Which pressure brings the volume per atom of MgB2 (P6/mmm) to 9.42 Å³? We accept anything within 0.01 Å³. To find out, we run PBEsol in the unnamed plane-wave code. The catch is that runs exist for -2, -1, 0, 0.3, 0.7, 1.5, 3, 5, 7.5 and 10 GPa and for nothing in between.

We start at 0 GPa. The result is 9.48 Å³.

Right now we are too high. From physics, pressure lowers the volume per atom. So the next run should use 5 GPa. That run gives 9.18 Å³.

Use the last two points for a linear estimate. That gives about 1.00 GPa. The available setting nearest to it is 0.7 GPa, with 9.43 Å³.

That result falls inside the tolerance. The search ends here, with three runs in total.